Screening crystals of space group P4/mmm for a target density of states at the Fermi level

I looked for a density of states at the Fermi level of 0.16 states/eV per atom, within 0.03 states/eV per atom, among 10 crystals of space group P4/mmm. Each candidate was calculated in turn, using PBEsol in FLEUR. I didn't relax the structures with the method used here. They had been relaxed with PBE beforehand.

These are the known mean atomic masses of the candidates:

<table>
<tr><th>candidate</th><th>mean atomic mass (u)</th></tr>
<tr><td>NaEuTl2</td><td>145.93</td></tr>
<tr><td>Ba2TiNbO6</td><td>51.14</td></tr>
<tr><td>NaEuCd2</td><td>99.94</td></tr>
<tr><td>NaEuZn2</td><td>76.43</td></tr>
<tr><td>FeCoPd2</td><td>81.90</td></tr>
<tr><td>CaCuO2</td><td>33.91</td></tr>
<tr><td>FeCoNi2</td><td>58.04</td></tr>
<tr><td>IrMoO6</td><td>48.02</td></tr>
<tr><td>CaCdO2</td><td>46.12</td></tr>
<tr><td>BaSnSO2</td><td>64.02</td></tr>
</table>

Among crystals of space group P4/mmm, a higher mean atomic mass mostly goes with a higher density of states at the Fermi level. That guides the choice here. NaEuTl2 came first, with a result of 0.82 states/eV per atom. The value was too high, so the next candidate needed a lower mean atomic mass. FeCoPd2 has 81.90 u. Its result was 0.95 states/eV per atom. The rule of thumb failed for FeCoPd2. Its result moved away from the target, so mean atomic mass doesn't decide everything. The search went on. Since the value is above the target, CaCuO2 is chosen for its lower mean atomic mass of 33.91 u. Its result is 0.18 states/eV per atom. That matches 0.16 states/eV per atom within the tolerance. This is the one. It took three runs.